### Screening of crystals that contain aluminium for a chosen value of the longitudinal speed of sound

Among 10 crystals that contain aluminium, I look for a longitudinal speed of sound of 3.14 km/s within 0.07 km/s. Each candidate is calculated in turn with PET-OMat-S in UPET 0.3.1. Each candidate's mean atomic mass is known in advance, as listed in the following table.

| candidate | structure | mean atomic mass (u) |
|---|---|---|
| Al2Ni5Pt | I4/mmm | 68 |
| Al2GaInS6 | R3 | 43 |
| ScAl2GaN4 | Pm | 28 |
| Al5CoPt3Ru | Amm2 | 88 |
| Al4In2As3P3 | Cm | 55 |
| AlRh | NiAs type | 65 |
| AlIn3Au2 | Cmmm | 128 |
| Al4As3P | Pm-3m | 45 |
| ZrAl3 | Cu3Au type | 43 |
| AlRhRu | I4mm | 77 |

I guide the selection by a trend seen in earlier results for crystals that contain aluminium: a higher mean atomic mass mostly comes with a lower longitudinal speed of sound. I start with Al2GaInS6, whose longitudinal speed of sound comes out as 5.94 km/s. With the result above the target, I move to Al5CoPt3Ru, whose mean atomic mass of 88 u is higher. The calculation gives 4.98 km/s. Since the value is too high, the next candidate should have a higher mean atomic mass. I take AlIn3Au2 (128 u), which yields 3.16 km/s. This crystal is the one sought, as its value is close enough to 3.14 km/s to meet the tolerance.